In this exercise, the formation energy of 10 crystals that contain copper is calculated candidate by candidate with PBEsol in ABINIT, until one is found at -0.925 eV/atom within 0.050 eV/atom.

We have at our disposal the mean atomic mass of each candidate, listed in the table below.

```
candidate              mean atomic mass (u)
NaCuH2Se2 (C2)                         41.1
LiCuI2 (Pmn2_1)                        81.1
NaCuH2O2 (C2)                          20.1
K3Cr2CuO8 (P-3m1)                      29.5
GaCu2BiO4 (P-3m1)                      58.7
CuAgPdGe (F-43m)                       87.6
LuCuNCl (P3m1)                         72.0
Mg4Cu4Sn3Sb (P-43m)                    69.1
AlCuAg (half-Heusler)                  66.1
In3Cu (R-3m)                          102.0
```

The choice is guided by a tendency seen in earlier results for crystals that contain copper: a higher mean atomic mass mostly goes with a higher formation energy. For CuAgPdGe, the first candidate, the formation energy is found to be -0.083 eV/atom. The value lies above the target, which points to a crystal with a lower mean atomic mass. For GaCu2BiO4, with 58.7 u, the result is -0.932 eV/atom. The result matches the target of -0.925 eV/atom within the tolerance, so this is the crystal we were looking for.